## Which of the crystals of space group P2_1 has the wanted band gap

We search 8 crystals of space group P2_1 for a band gap of 4.10 eV, with a tolerance of 0.20 eV. Candidates are calculated one by one using PBE+D3(BJ) in VASP. The following table gives the volume per atom of the candidates, taken from earlier calculations.

| candidate | volume per atom (Å³) |
|---|---|
| Li2H2SeO5 | 11.12 |
| KNbCl6 | 29.00 |
| SbP | 22.86 |
| SbAsSeSI2 | 28.65 |
| CuH4C5SN3 | 11.38 |
| Li2H2SO5 | 10.10 |
| SiGeO4 | 14.21 |
| AsP | 19.66 |

The search is guided by earlier results for crystals of space group P2_1: where the volume per atom is larger, the band gap is mostly smaller.

1. We start with CuH4C5SN3 and obtain a band gap of 1.28 eV.
2. We need a higher value and therefore a smaller volume per atom. The next candidate, Li2H2SO5 (10.10 Å³), yields 5.90 eV.
3. Drawing a straight line through the last two results gives a volume per atom of about 10.60 Å³ for the target. Next, then, is Li2H2SeO5 (11.12 Å³), with 4.10 eV.

This is the crystal the search was looking for.